Calculations in the unnamed plane-wave code with PBEsol are used here. They should find the share of As replaced by P at which BePbAs2 (R3m) reaches a lattice parameter a of 3.9986 Å, within 0.0070 Å. We may pick from 0, 25, 50, 75 and 100 %. No other setting can be run.

The first run, at 50 %, gives 3.9108 Å. Too low, then. With one run, the direction is not yet clear. We try 75 % next and get 3.8866 Å. That step went the wrong way. So 25 %, on the other side, comes next. It gives 3.9571 Å. Right direction, too short a step. We go on to 0 % and get 4.0005 Å. The result matches 3.9986 Å within the tolerance. We stop here. For exactly 3.9986 Å, interpolation between runs gives about 1.1 %.

Below, the same runs are shown as a table, from first to last.

```
share replaced (%),a (Å)
50,3.9108
75,3.8866
25,3.9571
0,4.0005
```